# Sifting through crystals with the zinc-blende structure in pursuit of a given elastic constant C12

The task is to find, among 13 crystals with the zinc-blende structure, one with an elastic constant C12 of 52.39 GPa, give or take 3.00 GPa. Candidates are calculated one by one with r2SCAN+D3(BJ) in VASP. Earlier calculations already give the volume per atom of each candidate, as the table below shows.

| candidate | volume per atom (Å³) |
|---|---|
| SnC | 16.034 |
| CdTe | 34.691 |
| GaP | 19.993 |
| AlAs | 22.565 |
| AlP | 20.233 |
| BAs | 13.538 |
| InAs | 28.087 |
| BSb | 17.922 |
| GaSb | 28.374 |
| BP | 11.493 |
| InSb | 34.671 |
| AlSb | 29.135 |
| SiC | 10.226 |

Earlier results for crystals with the zinc-blende structure show that those with a larger volume per atom mostly have a lower elastic constant C12, which helps to guide the choice. We start with BAs, which gives 69.34 GPa. Since the value is above the target, a crystal with a larger volume per atom comes next. GaP, whose volume per atom is 19.993 Å³, yields 63.54 GPa. A linear estimate from the two latest results places the target at about 32.402 Å³ in volume per atom. InSb, at 34.671 Å³, is the closest remaining candidate, giving 35.50 GPa. From the last two results, the linear estimate is a volume per atom of about 25.830 Å³. InAs comes nearest among those not yet tried, with 28.087 Å³, and gives 47.45 GPa. A straight line through the last two results puts the target at a volume per atom of about 25.365 Å³. The nearest of the remaining candidates is AlAs, at 22.565 Å³, and it gives 58.29 GPa. Here the search runs out of candidates. The guiding rule and the figures gathered over five runs suggest that the crystal in question ought to have a volume per atom between 22.565 Å³ and 28.087 Å³. None of the untried crystals falls within those bounds, however. The best result remains that of InAs, at 47.45 GPa.